**Finding the biaxial strain in the (001) plane that gives MgGeO3 (C2/m) a target effective hole mass**

The task is to find the biaxial strain in the (001) plane that gives MgGeO3 (C2/m) an effective hole mass of 3.061 mₑ, to within 0.010 mₑ. The runs use revPBE+D3(BJ) in SIESTA. The geometries come from an earlier relaxation with PBEsol. Calculations are available only at the following settings: -2, -1, 0, +1 and +2 %.

A first calculation at 0 % yields 3.008 mₑ. Since the result is too low and one run cannot tell the direction, a second run follows at -2 %. It gives 2.886 mₑ. Drawing a straight line through the last two results puts the target near +0.9 %. At the nearest setting, +1 %, the result is 3.056 mₑ. That falls within the tolerance, which ends the search. It took three runs in total.